Using MACE-MPA-0 in MACE, we search for the biaxial strain in the (0001) plane at which BaVSe3 (P6_3/mmc) has a volume per atom of 25.52 Å³, to within 0.10 Å³. Calculations are available only at -3, -1.5, 0, +1.5 and +3 %.

The calculation at 0 %, the starting point, gives 24.93 Å³.
It is known that stretching a crystal usually gives it more volume. As the result was too low, the search moved to +3 % and obtained 26.01 Å³.
The linear estimate from the last two runs places the target near +1.6 %. We run at +1.5 %, the closest available setting, and obtain 25.46 Å³.
The target of 25.52 Å³ is thus met within the tolerance, and the search stops here.